## A search among crystals that contain gallium for a prescribed bulk modulus

Calculations with PET-OMat-S in UPET 0.3.1 are used to identify which of 14 crystals that contain gallium has a bulk modulus of 97.62 GPa, within 4.00 GPa. The candidates are treated one at a time. Earlier calculations provide the mean nearest-neighbour distance for each candidate, as given in the following table.

```
candidate       structure  mean nearest-neighbour distance (Å)
Ga2BP3              I-4m2                                 2.21
BaGa4Au3           P4/mmm                                 2.77
AlGa5As5P              Pm                                 2.45
AlGa2P3              P3m1                                 2.38
GaB2Sb2As            P3m1                                 2.27
Al2Ga2Sb2AsP           Pm                                 2.50
Al2Ga2Sb3As          Amm2                                 2.58
AlGa4In3Sb8            Pm                                 2.72
Al3Ga2In3As2P6         P1                                 2.43
AlGaIn2P4            P3m1                                 2.45
Al4GaBN6             P3m1                                 1.82
Sc2Ga3InN6             R3                                 2.01
Ga7Sb3P4              R3m                                 2.46
Al3GaIn2N6             Cm                                 1.95
```

In earlier results for crystals that contain gallium, the mean nearest-neighbour distance and the bulk modulus mostly move in opposite directions: a larger mean nearest-neighbour distance goes with a lower bulk modulus. This is used to select candidates.

The first candidate is AlGa4In3Sb8, whose bulk modulus comes out as 41.02 GPa. This is too low, so a crystal with a smaller mean nearest-neighbour distance is taken next: Al3Ga2In3As2P6, whose mean nearest-neighbour distance is 2.43 Å. It gives 67.19 GPa. A straight line through the last two results puts the target at a mean nearest-neighbour distance of about 2.09 Å. Of those left, Sc2Ga3InN6 comes nearest (2.01 Å), and it gives 140.15 GPa. A straight line through the last two results puts the target at a mean nearest-neighbour distance of about 2.25 Å. GaB2Sb2As comes nearest among those left, at 2.27 Å. It gives 74.43 GPa. A straight line through the last two results puts the target at a mean nearest-neighbour distance of about 2.18 Å. Of the remaining candidates, Ga2BP3 comes nearest (2.21 Å), and it gives 98.69 GPa. Having reached the target after five runs, the search ends with this crystal.